# Setting the volume per atom of WMo5 (P2/m) by variation of strain along [100] under uniaxial stress

Using PBEsol in VASP, runs on WMo5 (P2/m) are made at several values of strain along [100] under uniaxial stress until the volume per atom comes to 15.417 Å³, within 0.004 Å³. Only the settings -1.5, -1, -0.5 and 0 % were available for the calculations.

The series began at -0.5 %, with a result of 15.393 Å³.

It is known that stretching a crystal usually gives it more volume. As the present value is too low, the search moved to 0 %, which gave 15.419 Å³. The target is thus met within the tolerance, and the search concludes.